Searching among crystals of space group Pm for a given maximum atomic spin moment

The task was to find which of 8 crystals of space group Pm had a maximum atomic spin moment of 0.56 μB, within 0.09 μB. The maximum atomic spin moment was calculated with LDA in GPAW for one candidate at a time. Before these calculations, all structures had been relaxed with PBEsol.

The following table gives the density of states near the Fermi level of the candidates, which had been calculated earlier.

```
candidate	DOS within 0.2 eV of the Fermi level (states/eV per atom)
Co3IrSi4	0.472
VNi2PtSi4	0.605
Co3Pd3Si2Ge	0.852
MnFe3NiPd	1.379
MnFe3NiPt	1.392
CrMoBiSb3	0.948
Fe3Co4Pd	0.952
CoCu4Ag	0.598
```

Earlier results for crystals of space group Pm showed that those with a higher density of states near the Fermi level mostly had a larger maximum atomic spin moment, and this was used to guide the choice of candidates. The search began with MnFe3NiPd. Its maximum atomic spin moment came out as 2.34 μB. Since the result was above the target, I moved to a lower density of states near the Fermi level and took Co3Pd3Si2Ge (0.852 states/eV per atom). This gave 0.84 μB. Because the result was too high, the search turned to a lower density of states near the Fermi level. VNi2PtSi4, with a density of states near the Fermi level of 0.605 states/eV per atom, gave 0.00 μB. The search was stopped because no untried candidate had a density of states near the Fermi level between 0.605 states/eV per atom and 0.852 states/eV per atom, which was the range where the results and the search rule placed the wanted crystal. The nearest value found was 0.84 μB, for Co3Pd3Si2Ge.